# Finding a crystal with a wanted longitudinal speed of sound among crystals that contain copper

In this example, the question is which of 9 crystals that contain copper has a longitudinal speed of sound of 5.13 km/s, within 0.03 km/s. We calculate the longitudinal speed of sound for one candidate at a time, using PW91 in SIESTA. From earlier calculations we already know the volume per atom of each candidate. The table lists them.

\begin{tabular}{lr}
\hline
candidate & volume per atom (Å³) \\
\hline
CuAg5Sn2 (Pmm2) & 18.8 \\
Cu3Pd (Cu3Au type) & 12.7 \\
Cu3Pt (Cu3Au type) & 12.9 \\
NiCu3 (Cu3Au type) & 11.5 \\
FeCu (P4/mmm) & 12.0 \\
Cu3Au (Cu3Au type) & 13.5 \\
Al2CuAg (Imm2) & 15.4 \\
Ta2Cu (P4/mmm) & 18.0 \\
ZrCu (CsCl type) & 17.3 \\
\hline
\end{tabular}

Among crystals that contain copper, those with a larger volume per atom have mostly shown a lower longitudinal speed of sound in earlier results. That rule guides the choice here.

We begin with Al2CuAg. Its calculated longitudinal speed of sound is 5.00 km/s.

Because the result is too low, we choose Cu3Au, whose volume per atom of 13.5 Å³ is smaller. Its result is 4.26 km/s.

The result for Cu3Au moved away from the target, against the rule of thumb. So volume per atom is not all that counts, and the search continues. Because the result is too low, we choose FeCu, whose volume per atom of 12.0 Å³ is smaller. Its result is 5.13 km/s.

That value is close enough to the target of 5.13 km/s, and this crystal is the one the search was after. It took three runs.